Among 13 films that contain arsenic, we seek one with an electron affinity of 4.67 eV (within 0.04 eV). Candidates are calculated singly, with SCAN in VASP, until one meets this. The geometries were not relaxed with the method used here but beforehand with PBEsol.

Previous calculations provide the band gap of each candidate, and the table below gathers them together.

| candidate | crystal structure | film | band gap (eV) |
|---|---|---|---|
| Ga3Sb2As(100) | I-4m2 | 10.6 Å | 0.49 |
| MgGeAs2(010) | Pna2_1 | 4.2 Å | 1.44 |
| Al2Ga3Sb4As(010) | Cm | 4.3 Å | 1.35 |
| AlGa3AsP3(11-20) | R3m | 3.9 Å | 2.07 |
| GaInAs2(11-20) | R3m | 6.2 Å | 0.46 |
| Al5AsP4(100) | I-4 | 17.4 Å | 0.71 |
| AlIn4As3P2(100) | C2 | 9.4 Å | 1.12 |
| Al2SbAs(11-20) | R3m | 10.5 Å | 0.66 |
| InAs(110) | – | 11 Å, As at the surface | 0.86 |
| Mg2AsI(11-20) | P3m1 | 6.2 Å | 1.19 |
| AlGa2In2As5(010) | Cm | 4.1 Å | 1.79 |
| In5Sb2As3(110) | – | 11 Å, Sb at the surface | 0.55 |
| AlIn2AsP2(11-20) | P3m1 | 8.2 Å | 1.51 |

Since earlier results for films that contain arsenic show the electron affinity mostly to be smaller when the band gap is larger, the candidates are chosen with this in mind. The first candidate is AlGa3AsP3(11-20), whose electron affinity comes out as 3.74 eV. Since the value falls short of the target, the next candidate should have a smaller band gap. This is InAs(110), at 0.86 eV, which yields 4.18 eV. The result is below the target. We therefore move to a smaller band gap and take GaInAs2(11-20) (0.46 eV), which gives 4.66 eV. This crystal meets the requirement, and the search is complete.